Finding a crystal with a chosen elastic constant C33 among crystals that contain indium

The task is to find, among 14 crystals that contain indium, a crystal whose elastic constant C33 is 295.2 GPa within 10.0 GPa. The calculations use PBE+D4 in CP2K. They are done one candidate at a time. Previous calculations already give one property for each candidate. That property is the mean nearest-neighbour distance. The table shows it.

```
candidate          mean nearest-neighbour distance (Å)
In3AsP2 (I-4m2)                                   2.58
InP (wurtzite)                                    2.56
AlIn2Sb2P (P3m1)                                  2.60
GaInSe2 (P-6m2)                                   2.56
InSbSe3 (R3m)                                     2.78
AlIn2AsP2 (P3m1)                                  2.50
GaInN2 (P3m1)                                     2.01
Al2InAs3 (P3m1)                                   2.48
In3SbP2 (P3m1)                                    2.60
In2SeS (P-6m2)                                    2.60
In4TeSe2S (P3m1)                                  2.69
In4SbAsP2 (P-4m2)                                 2.62
InBPN (P3m1)                                      1.82
GaInS2 (P-6m2)                                    2.45
```

Earlier results on crystals that contain indium help here. Where the mean nearest-neighbour distance is larger, the elastic constant C33 is mostly lower. The next candidate is chosen on this basis.

1. We start with InSbSe3. The result is 40.7 GPa.
2. The last result is too low. So the next candidate has a smaller mean nearest-neighbour distance: GaInN2, at 2.01 Å. It gives 293.8 GPa.

This is the crystal we were looking for. Its result matches the target, 295.2 GPa.